For WSnSe4 (P-6m2), we search for the biaxial strain in the (0001) plane that brings the density of states near the Fermi level to 0.104 states/eV per atom, allowing a deviation of 0.010 states/eV per atom. All runs use LAK in VASP. The structures were not relaxed with the same method: that step was done earlier with rev-vdW-DF2. Only the following settings are available for runs: -2.4, -1.2, 0, +1.2 and +2.4 %.

Starting at 0 %, we find 0.230 states/eV per atom.
The value is above the target. With only one run we do not yet know the direction, so we try +1.2 % and obtain 0.169 states/eV per atom.
Drawing a straight line through the last two results, we expect the target near +2.5 %. We run at +2.4 %, the closest setting available, and obtain 0.111 states/eV per atom.
Since this is within the tolerance, the search is finished after three runs.